The aim is to identify the pressure for which HfCo2Si2 (I4/mmm) exhibits a minimum optical phonon frequency of 149.98 cm⁻¹ within 0.50 cm⁻¹. The calculations employ PBEsol as implemented in Quantum ESPRESSO. In the present work, only the settings 0, 2, 4 and 6 GPa were accessible to calculation.

We begin at 0 GPa, which gives 143.68 cm⁻¹. A result that is too low at the outermost setting leaves only one direction open. The subsequent run therefore used 4 GPa, for which the value was 150.16 cm⁻¹. This value lies within the tolerance, and the search therefore ends after two runs. From the interpolated results, exactly 149.98 cm⁻¹ corresponds to a setting of about 3.89 GPa.